## Locating a crystal of a given formation energy among crystals of space group Cmcm that contain lead

Using PBE in VASP 6.6.1, we calculate the formation energy of 8 crystals of space group Cmcm that contain lead one by one until one reaches −0.22 eV/atom within 0.02 eV/atom. For every candidate, we know the mean atomic mass in advance, as the table shows.

| candidate | mean atomic mass (u) |
|---|---|
| Au2PbSb2 | 168.9 |
| Er2Fe5Pb | 102.6 |
| SrMn3Pb6 | 149.6 |
| Nd2Ni5Pb | 98.6 |
| NdCoPb4 | 172.0 |
| Pb3SeS2 | 127.4 |
| La2MnZn4Pb | 100.2 |
| Tb2Ni5Pb | 102.3 |

Earlier work on crystals of space group Cmcm that contain lead shows the formation energy mostly rising together with the mean atomic mass, so candidates with a higher mean atomic mass are expected to have a higher formation energy.

The search starts with La2MnZn4Pb and yields −0.29 eV/atom. Since the value lies below the target, we choose a higher mean atomic mass and calculate Er2Fe5Pb (102.6 u), which gives 0.01 eV/atom. The result exceeds the target. We therefore pick Tb2Ni5Pb, whose mean atomic mass is lower at 102.3 u, and obtain −0.23 eV/atom. This crystal is the one the search looks for, so it ends here.